What biaxial strain in the (001) plane gives Ta2O5 (Cmmm) the mean nearest-neighbour distance we want?

We want the biaxial strain in the (001) plane at which Ta2O5 (Cmmm) has a mean nearest-neighbour distance of 1.9749 Å, to within 0.0020 Å, and we find it with PET-MAD-S 1.6 calculations in UPET 0.3.1. The possible settings are 0, +1.5, +3 and +4.5 %. Runs at other values are not an option.

To begin with, a run at +3 % gives 1.9638 Å. Physics gives a clear hint here, since stretching a crystal usually moves its atoms apart. As the value so far is too low, the next step is +4.5 %, which yields 1.9743 Å. With this result inside the tolerance, the search is complete after two runs.